Which of 11 crystals of space group P-43m has a band gap of 1.191 eV, within 0.090 eV? We calculate the band gap with revPBE in FLEUR, one candidate at a time. The atomic positions and cell shapes had already been relaxed with PBE, not with the method used for these calculations. The following table lists the candidates together with their known mean atomic mass.

```
candidate	mean atomic mass (u)
Zn4Se3S	66.31
In4Sb3P	106.94
Sc3InN4	38.21
Ge5C3	49.90
Zn4S3O	46.71
Zn4Te3O	82.54
In4Sb3As	112.44
Zn4SeS3	54.58
Ga3InN4	47.50
InB3N4	25.41
Si3Ge5	55.93
```

The choice is guided by earlier results for crystals of space group P-43m, in which a higher mean atomic mass mostly goes with a smaller band gap. We start with Si3Ge5, which gives 0.305 eV. The result is too low. Going to a lower mean atomic mass leads us to InB3N4 (mean atomic mass 25.41 u), with a result of 3.432 eV. A linear estimate from the last two results places the target near a mean atomic mass of 47.28 u. The nearest remaining candidate is Ga3InN4 (47.50 u), which yields 0.891 eV. From a straight line through the two most recent results, the target corresponds to a mean atomic mass of about 44.89 u. The closest remaining crystal is Zn4S3O (46.71 u), with a result of 1.169 eV. This crystal meets the target within the tolerance, and no further candidates need to be checked.